The search here runs through 11 crystals of two elements, looking for a minimum direct gap of 2.26 eV within 0.10 eV. Each candidate is calculated in turn with r2SCAN-L, using VASP 6.6.1. Already on hand for all candidates is the mean atomic mass, given below.

\begin{tabular}{lrr}
\hline
candidate & structure & mean atomic mass (u) \\
\hline
MgS & R3m & 28.2 \\
SiSe2 & C222\_1 & 62.0 \\
Al4C3 & R-3m & 20.6 \\
GeO2 & rutile & 34.9 \\
SnO2 & rutile & 50.2 \\
Se2C & C222\_1 & 56.7 \\
CO2 & P4\_12\_12 & 14.7 \\
GeS2 & P4\_12\_12 & 45.6 \\
SiS2 & P3\_221 & 30.7 \\
MgS & P6\_3mc & 28.2 \\
AlP & zinc blende & 29.0 \\
\hline
\end{tabular}

For crystals of two elements, earlier calculations suggest that the minimum direct gap is mostly smaller when the mean atomic mass is higher. The choice of candidates follows that trend. To begin, MgS (R3m) is calculated. Its minimum direct gap is 3.97 eV. Since the value is above the target, GeS2 follows, its mean atomic mass of 45.6 u being higher. It returns 2.35 eV. This crystal fits, and the search ends here.